We searched 11 films with (001) faces for one with an ionisation energy of 6.95 eV (within 0.07 eV). Candidates were calculated one after another with r2SCAN in GPAW 26.7.0. Before these calculations, all structures had already been relaxed with PBEsol. The table below lists the band gap of each candidate, taken from earlier calculations.

| candidate | crystal structure | film | band gap (eV) |
|---|---|---|---|
| Mg3Ge2O5(001) | – | 10 Å, Ge at the surface | 2.2 |
| InCl(001) | – | 9 Å, In at the surface | 1.9 |
| TlHgSe(001) | – | 7 Å, Tl at the surface | 0.7 |
| NaH(001) | rock salt | 7.2 Å | 3.7 |
| Ge(001) | P4_32_12 | 5.3 Å, H-capped | 2.2 |
| Cu2S(001) | – | 8 Å, Cu at the surface | 1.1 |
| Hf3Se2O4(001) | – | 8 Å, Se at the surface | 1.3 |
| BaI2(001) | Pnma | 10.6 Å | 4.4 |
| Os3Te2Se4(001) | – | 9 Å, Te at the surface | 0.3 |
| PbSe(001) | rock salt | 18.5 Å | 1.0 |
| TiSiO4(001) | P2/c | 8.9 Å | 2.1 |

For films with (001) faces, earlier results indicated that the ionisation energy is mostly higher where the band gap is larger. The choice was guided by this. The search began with NaH(001). Its ionisation energy was 4.37 eV. The value was below the target. We moved to a larger band gap and took BaI2(001) (4.4 eV), which gave 6.92 eV. The result was within the tolerance, and the search ended with this crystal.